Selecting one of the crystals that contain palladium by its maximum zone-centre phonon frequency without LO shift

Which of 15 crystals that contain palladium has a maximum zone-centre phonon frequency without LO shift of 170.6 cm⁻¹, within 8.0 cm⁻¹? The maximum zone-centre phonon frequency without LO shift is calculated for one candidate at a time with PET-OMat-S in UPET.

Known values of mean atomic mass for all candidates:

| candidate | structure | mean atomic mass (u) |
|---|---|---|
| HfNiPd2Si4 | Pm | 70.30 |
| NbPdSi2 | Pmma | 63.87 |
| MnFeCoPd | Pmmm | 69.03 |
| NiPdSn2 | Pmn2_1 | 100.63 |
| MnPd6O8 | Fm-3m | 54.76 |
| Co4NiPd3 | Amm2 | 76.71 |
| PdSi2 | fluorite | 54.20 |
| ZrInAuPd | P4mm | 127.36 |
| Fe2CuPd | P3m1 | 70.41 |
| FePd | WC type | 81.13 |
| AgPd3Sn | R3m | 109.17 |
| InCoAgPd | P3m1 | 97.01 |
| Co2NiPd2 | R3m | 77.88 |
| NiPdSi2 | P4mm | 55.32 |
| ZrPd7As2 | I4/mmm | 98.60 |

Among crystals that contain palladium, a higher mean atomic mass has mostly gone with a lower maximum zone-centre phonon frequency without LO shift in earlier results, and the search uses this.

NiPdSi2 is calculated first and gives 373.7 cm⁻¹.

Since the value exceeds the target, we pick AgPd3Sn, with a higher mean atomic mass of 109.17 u. Its result is 191.9 cm⁻¹.

The value is too high. Moving to a higher mean atomic mass, we take ZrInAuPd, whose mean atomic mass is 127.36 u, and obtain 175.8 cm⁻¹.

That matches the target of 170.6 cm⁻¹, and the search among the crystals stops here.